### Finding the biaxial strain in its plane that gives CdSnTeSe (single layer) a chosen minimum direct gap

The goal is to find the biaxial strain in its plane that gives CdSnTeSe (single layer) a minimum direct gap of 0.71 eV, within 0.03 eV. Calculations with r2SCAN in VASP are used for this. We were limited to runs at -1, 0, +1 and +2 %.

The first run, at 0 %, gives 0.46 eV. The first result is too low. It is not yet clear which way to go. To find out, a run at +2 % follows. It gives 0.77 eV. The target lies between the results at 0 % and +2 %. So the next run is at +1 %, between them. It gives 0.62 eV. Between +1 % and +2 % there is no further setting. The target of 0.71 eV lies between their two results. Still, both are outside the tolerance. Of the two, +2 % comes closest with 0.77 eV. A linear estimate gives about +1.6 % for the target.